This study searches 10 crystals that contain sulfur for a density of 7.12 g/cm³ within 0.10 g/cm³. Each candidate is evaluated in turn with PBEsol as implemented in VASP.

Known values of the mean atomic mass for all candidates are summarised as follows.

\begin{tabular}{lrr}
\hline
candidate & structure & mean atomic mass (u) \\
\hline
NbTl3Se2S2 & Fmm2 & 116 \\
ZrMoCS & P6\_3mc & 58 \\
LaNiPS & P4/nmm & 65 \\
MgHg4Se4S & Imm2 & 117 \\
Sb2TeS2 & I4/mmm & 87 \\
InS & wurtzite & 73 \\
Mg2Ag2CS & P4mm & 51 \\
TiTaS4 & Cmmm & 60 \\
Al2GaInS6 & R3 & 43 \\
LiAuH2S2 & Pm & 45 \\
\hline
\end{tabular}

In the case of crystals that contain sulfur, earlier work shows that a higher mean atomic mass is largely associated with a higher density, and the search is steered accordingly.

The search starts with ZrMoCS, yielding 7.01 g/cm³. As this falls short of the target, a crystal with a higher mean atomic mass is chosen next: TiTaS4, with 60 u, which gives 5.10 g/cm³. Contrary to expectation, TiTaS4 takes the result further from the target. The mean atomic mass is thus not all that matters, and the search proceeds. Since the result lies below the target, the next candidate should have a higher mean atomic mass. The choice is NbTl3Se2S2 (116 u), giving 6.79 g/cm³. The result is below the target, so MgHg4Se4S, with a higher mean atomic mass of 117 u, is calculated next and gives 7.06 g/cm³. As this matches the target within the tolerance, the crystal sought has been found and the search terminates.